The task is to find, among 11 crystals that contain hafnium, a crystal whose volume per atom is 13.28 Å³ within 0.20 Å³. Each candidate is calculated in turn with PET-OMat-S, using UPET.

The mean atomic mass of each candidate is already known and is listed below.

| candidate | structure | mean atomic mass (u) |
|---|---|---|
| HfNi2Si2 | I4/mmm | 70.41 |
| ZrHf3O8 | P-4m2 | 62.89 |
| Zr2HfVO8 | P-4m2 | 44.99 |
| Hf3VAlSi3 | Pm | 87.21 |
| Hf2VC3 | P-3m1 | 73.99 |
| Zr3Hf2NbN6 | P3m1 | 67.30 |
| HfTiRu3 | P4mm | 105.91 |
| Hf2TiMo | Heusler | 125.20 |
| Sr2HfRuO6 | I4/m | 55.08 |
| YHfC4 | Pmmm | 52.57 |
| HfTiO4 | I4_1/a | 48.39 |

Guide for the search: in earlier results for crystals that contain hafnium, a higher mean atomic mass mostly came with a larger volume per atom.

1. For the first candidate, Hf3VAlSi3, the result is 16.66 Å³.
2. The value exceeds the target. A crystal with a lower mean atomic mass is next, Sr2HfRuO6 with 55.08 u, and it gives 13.15 Å³.

This is the crystal sought. It was found after two runs.